Searching crystals that contain tantalum for a given electronic permittivity

Target: an electronic permittivity of 3.895, with a tolerance of 0.100, from a pool of 11 crystals that contain tantalum. We calculate candidates one by one with PBEsol in the unnamed plane-wave code.

Here is the minimum direct gap of each candidate, as found in earlier calculations.

| candidate | minimum direct gap (eV) |
|---|---|
| KTaO3 (Cmmm) | 2.8 |
| LiTaCu2Te4 (P-42m) | 1.4 |
| Sr2TaAlO6 (Fm-3m) | 3.7 |
| YTa3O9 (Pnma) | 2.8 |
| Ta2O5 (C2/c) | 3.4 |
| KTaO3 (R-3) | 4.7 |
| TaBO4 (I4_1/amd) | 3.6 |
| LiTaCu2Se4 (P-42m) | 1.9 |
| TaNbBi2O8 (P2) | 2.4 |
| ScTaPb2O6 (P2_1/c) | 2.6 |
| Ba2TaAsO6 (Fm-3m) | 2.2 |

We can use what is known for crystals that contain tantalum. In earlier results, those with a larger minimum direct gap mostly had a lower electronic permittivity, so that is how we pick.

Starting with Ta2O5, we get 5.664. Too high, which points to a larger minimum direct gap. KTaO3 (R-3), at 4.7 eV, gives 3.586. That is too low, so the next pick has a smaller minimum direct gap: Sr2TaAlO6, at 3.7 eV. It gives 4.386. After three runs, the picture is this: the rule points to a minimum direct gap somewhere from 3.7 eV to 4.7 eV, and we have no untried candidate inside that range. The nearest result came from KTaO3 (R-3), with 3.586.